# YSc4In2N7 (R3m): adjusting the biaxial strain in the (11-20) plane to reach a set mean nearest-neighbour distance

Suppose we need YSc4In2N7 (R3m) with a mean nearest-neighbour distance of 2.25 Å, within 0.01 Å. Which biaxial strain in the (11-20) plane achieves this? Calculations with PET-OMAD-S in UPET will tell. Calculations are available only at the following settings: -3, -2, -1 and 0 %.

A first calculation at 0 % returns 2.27 Å. So far the result is too high. We know that stretching a crystal usually moves its atoms apart. Following that, the next run uses -2 % and yields 2.23 Å. The linear estimate from the last two runs is about -1.0 %. Taking the nearest setting, -1 %, we find 2.25 Å. Since this result is within the tolerance of the target, no further run is needed.